## Finding the biaxial strain in the (0001) plane that gives AlGaIn2O6 (P-6m2) a chosen band gap

Our task is to find the biaxial strain in the (0001) plane that brings the band gap of AlGaIn2O6 (P-6m2) to 1.890 eV, within 0.020 eV. Each trial is a calculation with PBE, run in PySCF. The choice is restricted. Runs are possible at -4.5, -3, -1.5 and 0 %, and not at values in between.

The search begins at -3 %, and this run gives 1.790 eV. We are below the target so far. To learn which way to go, we calculate at -1.5 % as well, which gives 1.680 eV. Drawing a straight line through the last two results, we expect the target near -4.4 %. We run at -4.5 %, the closest setting available, and obtain 1.895 eV. This meets the target of 1.890 eV within the tolerance. The search took three runs.